**Selecting crystals that contain aluminium by shear modulus**

This entry seeks, among 9 crystals that contain aluminium, one with a shear modulus of 50.9 GPa, within 4.0 GPa. The shear modulus is calculated for one candidate at a time with SevenNet-0 in SevenNet.

Each candidate's formation energy, taken from earlier calculations, is shown in the following table.

```
candidate           formation energy (eV/atom)
Al4CoAgRu2 (R-3m)                      -0.5132
NbAlMoC (P-6m2)                        -0.3950
Al4Ni3Ag (P4/mmm)                      -0.4955
Al2RhIr (P4/mmm)                       -1.0199
AlGaIn2Se6 (P-6m2)                     -0.5006
Al2CuIr (P3m1)                         -0.2030
Al2In2Sb2PN (P3m1)                     -0.0866
Sc2AlGaN4 (Cm)                         -1.2689
Sc3AlN4 (P4/mmm)                       -1.7080
```

For crystals that contain aluminium, earlier results show that the shear modulus is mostly lower where the formation energy is higher. This rule guides which candidate comes next.

The search opens with Al2In2Sb2PN, whose shear modulus comes out as 10.3 GPa. Since the result falls short of the target, Al4CoAgRu2 follows, its formation energy being lower at -0.5132 eV/atom. The result is 48.8 GPa. This is the crystal the search was looking for, found after two runs.